Here there are 11 crystals that contain iron, and the goal is the one whose net spin moment per atom comes to 0.896 μB, within 0.070 μB. Each candidate is calculated separately with PBE, using Quantum ESPRESSO 7.5.

To start with, this is the mean nearest-neighbour distance of each candidate from earlier calculations:

```
candidate           mean nearest-neighbour distance (Å)
Fe5W3 (Im-3m)                                     2.574
NbFePb2O6 (P4/mmm)                                2.132
Mn2FeCo9 (P4/mmm)                                 2.497
ScFeBi2O6 (R3)                                    2.069
Fe2Pd (Fmmm)                                      2.620
LiFeH4 (Cmmm)                                     1.639
InFe2BiO6 (R3)                                    2.025
Fe2CoPd (P4/mmm)                                  2.516
V2FeAuO7 (C2)                                     1.784
AlFe3B (Pm-3m)                                    2.065
AlFeNiPt (F-43m)                                  2.586
```

What guides the choice is a trend in earlier results for crystals that contain iron: where the mean nearest-neighbour distance is larger, the net spin moment per atom is mostly larger too.

1. Beginning with Fe5W3, we get a net spin moment per atom of 1.123 μB.
2. The result is too high, so a crystal with a smaller mean nearest-neighbour distance comes next: Mn2FeCo9, with a mean nearest-neighbour distance of 2.497 Å. It gives 1.800 μB.
3. That went the wrong way: Mn2FeCo9 takes us further from the target, which shows the mean nearest-neighbour distance alone doesn't decide it. We keep going. We're above the target, so we pick AlFe3B, whose mean nearest-neighbour distance of 2.065 Å is smaller. That gives 0.831 μB.

So the search stops here, since this crystal is the one we were after, found after three runs.